The question is which of 10 crystals that contain germanium has a band gap of 3.4 eV, within 0.1 eV. The band gap is calculated with PBE+D2 in Quantum ESPRESSO 7.5, one candidate at a time. Before these calculations, the structures were relaxed with PBEsol. The table gives the known mean atomic mass of each candidate.

```
candidate,structure,mean atomic mass (u)
Si3GeSn2,I-4m2,65.72
SiGe,zinc blende,50.36
SiGe,Imm2,50.36
SrZrCo4Ge4,C2/m,70.51
Si7Ge5,P3m1,46.65
Ge3N4,I-43d,39.13
MgMnGe,P4/nmm,50.62
MgCu2GeTe4,I-4,91.80
GeO2,P3_221,34.88
SiGe,Cm,50.36
```

Since earlier results for crystals that contain germanium mostly pair a higher mean atomic mass with a smaller band gap, the search is steered accordingly. For SiGe (Cm), the first candidate, the band gap comes out as 0.5 eV. The result is too low, which points to a lower mean atomic mass. The next candidate is therefore GeO2, with a mean atomic mass of 34.88 u, and it gives 3.5 eV. This is the crystal in question, and no further candidates need be examined.